One at a time, 13 crystals of space group P3m1 are calculated with PBE+D3 in GPAW 26.7.0 until one reaches a mean nearest-neighbour distance of 2.401 Å, within 0.020 Å.

Each candidate's mean atomic mass is known in advance and listed below.

| candidate | mean atomic mass (u) |
|---|---|
| GeSeS | 61.22 |
| GaAlN2 | 31.18 |
| AlGaInAs3 | 72.72 |
| Al4PN3 | 22.62 |
| Al4Se3S | 47.11 |
| Al2BiAs | 84.47 |
| InAlN2 | 42.45 |
| AlIn2As3 | 80.23 |
| AlIn3N4 | 53.43 |
| Ga6AsP5 | 54.01 |
| GaAlP2 | 39.66 |
| Zn2CdHgS4 | 71.50 |
| GaAlAs2 | 61.64 |

Within crystals of space group P3m1, earlier results indicate that the mean nearest-neighbour distance is mostly larger where the mean atomic mass is higher. This guides which candidate comes next.

The first candidate is Al4PN3, with a mean nearest-neighbour distance of 1.954 Å. Since the result lies below the target, AlIn3N4 comes next, with a higher mean atomic mass of 53.43 u. Its value is 2.058 Å. The value falls short of the target, which points to a higher mean atomic mass. AlIn2As3, with 80.23 u, gives 2.554 Å. Drawing a straight line through the two latest points gives a mean atomic mass near 71.96 u, so Zn2CdHgS4 (71.50 u) is next. It gives 2.385 Å. That matches the target of 2.401 Å, so this is the crystal sought. The search ends after four runs.